**Target density of ZrHfV2Si4 (Pmm2): scan over pressure**

The question was at which pressure the density of ZrHfV2Si4 (Pmm2) would come to 6.67 g/cm³, with a tolerance of 0.02 g/cm³. Calculations with PBEsol in VASP were used to answer it. The available settings were 0, 2.5, 5 and 10 GPa, and no runs were made at other values.

The search began with a run at 0 GPa and a result of 6.55 g/cm³.

The next setting followed from physics: pressure raises the density. As the value was too low, we ran 2.5 GPa, which gave 6.66 g/cm³. The value fell within the tolerance around the target of 6.67 g/cm³, which ended the search.